For ZnGa4CdO8 (F-43m), the biaxial strain in the (110) plane that gives a density of 6.23 g/cm³, within 0.01 g/cm³, is sought with SevenNet-l3i5 calculations in SevenNet. Only the settings -3.6, -2.4, -1.2 and 0 % are available for runs.

The first run, at −1.2 %, gives 6.16 g/cm³. The current value is too low. As stretching a crystal usually lowers its density, the search steps to −3.6 % and obtains 6.31 g/cm³.

A linear estimate from the last two runs puts the target near −2.3 %. The closest setting, −2.4 %, yields 6.23 g/cm³. The result lies within tolerance, and the search is complete after three runs.